For TiNbN2 (P4/mmm), we look for the share of N replaced by C at which the lattice parameter a equals 3.0420 Å within a tolerance of 0.0030 Å. The answer is found by running PBEsol calculations in GPAW at several settings. Runs can be carried out at 0, 25, 50, 75 and 100 % and at no other settings.

Starting at 75 %, the value obtained is 3.0800 Å. The result is too high, but one run cannot show which way the setting should change, so the next calculation is done at 25 %. It gives 3.0488 Å. The previous step was in the right direction but too small. A run further on, at 0 %, returns 3.0424 Å. The result falls within the tolerance around the target 3.0420 Å, which ended the search after three runs.